Candidates: 15 crystals of space group P-62m. Target mean nearest-neighbour distance: 2.62 Å, within 0.03 Å. Method: PBE in the unnamed code, one candidate at a time. The mean atomic mass of all candidates is already at hand:

```
candidate,mean atomic mass (u)
CaLiAs,40.6
ScFeGe,57.8
Ba2H3NO6,32.3
NiPdSi,64.4
Lu8Te,169.7
Rb5AuSe3,95.7
Mn3Co3AsP2,53.2
ZrVRu,81.1
Mn2P,46.9
Lu3Sc5S,86.9
Sc8Te,54.1
LaInPd,120.0
CaAgAs,74.3
Mn2Sb,77.2
Ti3Co3SiGe2,54.9
```

Earlier results for crystals of space group P-62m show a trend. Those with a higher mean atomic mass mostly have a larger mean nearest-neighbour distance. This guides the choice.

First up: Rb5AuSe3, with a calculated mean nearest-neighbour distance of 3.09 Å.

That is too high. The next candidate has a lower mean atomic mass: ScFeGe, at 57.8 u. It gives 2.58 Å.

Fitting a straight line to the last two points gives a mean atomic mass of about 60.8 u. NiPdSi, at 64.4 u, is the nearest match left. It yields 2.38 Å.

Against expectation, NiPdSi moved the result away from the target. The mean atomic mass does not explain everything. As the value lies below the target, ZrVRu is selected, having a higher mean atomic mass of 81.1 u. It gives 2.61 Å.

The result matches 2.62 Å. This crystal is the answer.